The density of W (bcc) is to be brought to 17.043 g/cm³, within 0.400 g/cm³, by choosing the share of W replaced by Ag. Each run is a vdW-DF-cx calculation in SIESTA. The runs are restricted to 0, 25, 50, 75 and 100 %, and no other settings are available.

Starting at 0 %, the calculation gives 19.217 g/cm³. The first run, at the outermost setting, gave a value that is too high. With that, the search can only move in one direction. Next comes 25 %, with a result of 16.953 g/cm³. That lies within the tolerance, and the search is complete after two runs.